Calculations with LDA in SIESTA serve to find the biaxial strain in the (0001) plane at which the strain normal to the plane of WS2 (P6_3/mmc) equals −0.6 % within 0.1 %. Runs could be performed at -3, -1.5, +1.5 and +3 % and at no other settings.

The first run, at +3 %, gives −1.2 %. It is known that a crystal that is stretched in a plane usually gets thinner across it. As the current value is too low, the next run uses +1.5 % and gives −0.6 %. This falls within the tolerance, which concludes the search.